Films that contain oxygen and the search for a wanted ionisation energy

This section searches 9 films that contain oxygen for an ionisation energy of 6.81 eV, with a tolerance of 0.10 eV. We compute the ionisation energy of one candidate after another with WC in SIESTA 5.4.2. All structures enter these calculations after a prior relaxation with r2SCAN. For each candidate, the band gap is already known from previous calculations. The table collects these values.

```
candidate       crystal structure    film  band gap (eV)
Ba2YNbO6(110)               Fm-3m   8.9 Å            2.4
Mg4ZnO5(100)                 C2/m  17.2 Å            0.3
Li2TiO3(010)                 C2/c   4.3 Å            2.1
ScTaO4(010)                  P2/c  11.3 Å            3.9
MgTi2O5(001)                 Cmcm  15.0 Å            2.2
SiO2(001)                    C2/c   3.4 Å            4.9
Al3GaO6(11-20)                R-3   9.8 Å            3.4
LiTaO3(11-20)                 R3c   7.8 Å            3.1
ZrGeO4(001)                I4_1/a  10.5 Å            3.7
```

Earlier results for films that contain oxygen show that those with a larger band gap mostly have a higher ionisation energy. This guides the choice of candidates.

A first calculation, for MgTi2O5(001), returns 5.92 eV. Too low a value calls for a larger band gap. With 3.1 eV, LiTaO3(11-20) fits, and its calculation yields 6.89 eV. The result meets the target of 6.81 eV, so this crystal is the one sought.